# Search over biaxial strain in the (001) plane for a target volume per atom in Cd3Te2S (Cm)

The aim here is to find the biaxial strain in the (001) plane at which Cd3Te2S (Cm) has a volume per atom of 32.77 Å³, within 0.09 Å³. The volume per atom was calculated with PBE in GPAW. The setting can take only the values -2.4, -1.2, 0, +1.2 and +2.4 %, and no other values were available for the calculations.

We started at 0 %, which gives 32.29 Å³. At this point the value is too low. It is known that stretching a crystal usually gives it more volume. Following this, we chose +1.2 %, which gives 32.74 Å³. This is within the tolerance, so the search is complete.